Finding the share of I replaced by Cl that gives Zn2PI (single layer) a set band gap

Search over share of I replaced by Cl for Zn2PI (single layer): the band gap should come to 1.11 eV within 0.05 eV. Calculations: HSE06@PBE, GPAW. The calculations used structures previously relaxed with PBEsol. Calculations can be done at 0, 33.3, 66.7 and 100 % only.

The first run, at 0 %, gives 2.15 eV. With the first run at one end of the range and its value too high, there is only one direction left to search. 66.7 % comes next and yields 1.41 eV. The last two points put the target near 94 % on a straight line. Run at 100 %, the nearest available, gives 1.09 eV. This meets the target within the tolerance, and no further runs are needed.